HfTiSi2 (P2_1/m): density controlled by biaxial strain in the (100) plane

To locate the biaxial strain in the (100) plane that brings the density of HfTiSi2 (P2_1/m) to 7.33 g/cm³ (tolerance 0.02 g/cm³), we carried out a series of PBEsol calculations with SIESTA 5.4.2. Calculations are available only at the following settings: 0, +1, +2 and +3 %.

We began at 0 %, which yields 7.44 g/cm³. It is known that stretching a crystal usually lowers its density. As the value so far was too high, the search moved to +2 %, where the result was 7.23 g/cm³. A linear estimate from the last two results places the target near +1.0 %. At the closest available setting, +1 %, we obtain 7.34 g/cm³. This lies within the tolerance of the target value, and the search therefore stops here.